# A crystal of the required minimum direct gap among crystals that contain nitrogen

Using PBE+D3 in SIESTA, we calculated the minimum direct gap of one candidate at a time, looking among 11 crystals that contain nitrogen for a value of 3.50 eV within 0.10 eV. All crystal structures had been relaxed beforehand with PBEsol.

The mean atomic mass of each candidate was already known and was listed in the table below.

```json
[
  {"candidate": "Al5In3N8", "structure": "P3m1", "mean atomic mass (u)": 37},
  {"candidate": "GaInN2", "structure": "P3m1", "mean atomic mass (u)": 53},
  {"candidate": "InAlN2", "structure": "P3m1", "mean atomic mass (u)": 42},
  {"candidate": "Ga3In2N5", "structure": "R3m", "mean atomic mass (u)": 51},
  {"candidate": "AlGaInN3", "structure": "P2_1", "mean atomic mass (u)": 42},
  {"candidate": "Si2GeN4", "structure": "Pm", "mean atomic mass (u)": 26},
  {"candidate": "Al3InAs2N2", "structure": "C2", "mean atomic mass (u)": 47},
  {"candidate": "Al2GaN3", "structure": "Cmc2_1", "mean atomic mass (u)": 28},
  {"candidate": "AlGaIn2N4", "structure": "I-4", "mean atomic mass (u)": 48},
  {"candidate": "MgGeN2", "structure": "P3m1", "mean atomic mass (u)": 31},
  {"candidate": "AlN", "structure": "wurtzite", "mean atomic mass (u)": 20}
]
```

For crystals that contain nitrogen, earlier results indicated that a higher mean atomic mass mostly went with a smaller minimum direct gap. We used this to choose among the candidates.

Starting with InAlN2, we found a minimum direct gap of 1.11 eV. The last value fell short of the target, so Al2GaN3, with its lower mean atomic mass of 28 u, was calculated next, giving 3.53 eV. At 3.53 eV, the result for Al2GaN3 met the target, and two runs had been needed in all.